Matching a wanted density of states near the Fermi level across crystals with the half-Heusler structure that contain copper

Using GPAW with LDA, the workflow calculates the density of states near the Fermi level of 9 crystals with the half-Heusler structure that contain copper one by one until it finds a value of 0.51 states/eV per atom, within 0.01 states/eV per atom.

For each candidate, the volume per atom is known from previous calculations. The values are as follows.

| candidate | volume per atom (Å³) |
|---|---|
| InCuAu | 18.98 |
| AlCoCu | 13.20 |
| MgCuBi | 20.39 |
| AlNiCu | 13.38 |
| MgCuSb | 18.78 |
| AlCuPt | 14.96 |
| InCuGe | 18.79 |
| AlCuIr | 14.53 |
| MgCuSn | 18.69 |

For crystals with the half-Heusler structure that contain copper, a larger volume per atom has mostly been found together with a lower density of states near the Fermi level in earlier results. The search uses this to decide which candidate to calculate next. Starting the search, MgCuSb is calculated first and gives 0.14 states/eV per atom. This is too low, so the next candidate should have a smaller volume per atom. The choice is AlNiCu, whose volume per atom is 13.38 Å³, and it gives 0.51 states/eV per atom. With this value the crystal meets the requirement, and no further candidates need to be calculated.